In this example we want to find the biaxial strain in the (0001) plane at which the density of Al2O3 (R-3) comes to 3.798 g/cm³, within 0.007 g/cm³. We answer this with calculations using PET-OMat-S+D3(BJ) in UPET 0.3.1. Only -0.8, 0, +0.8 and +1.6 % are available as settings for the runs, and any answer must be chosen from among them.

A first run at 0 % gives us 3.752 g/cm³. Since the result so far is too low and since stretching a crystal usually lowers its density, the sensible next step is -0.8 %. Running it gives 3.799 g/cm³.

This is close enough to 3.798 g/cm³ to count as a match, so no further runs are needed. In total we made two runs. Between the runs, the value would pass through exactly 3.798 g/cm³ at about -0.783 %, according to interpolation.